Finding the pressure at which CdPbAs2 (P-4m2) reaches a set lattice parameter a

Goal: a lattice parameter a of 4.3059 Å for CdPbAs2 (P-4m2), within 0.0080 Å, by adjusting the pressure. All runs use PET-MAD-S 1.6 in UPET. In this workflow I am limited to the settings 0, 2, 4 and 8 GPa.

At 0 GPa, the first calculation yields 4.3992 Å.

The value so far is too high. Since pressure usually shortens the lattice parameters, I moved to 4 GPa, which gave 4.3017 Å. With that, the target is met and no further runs are needed.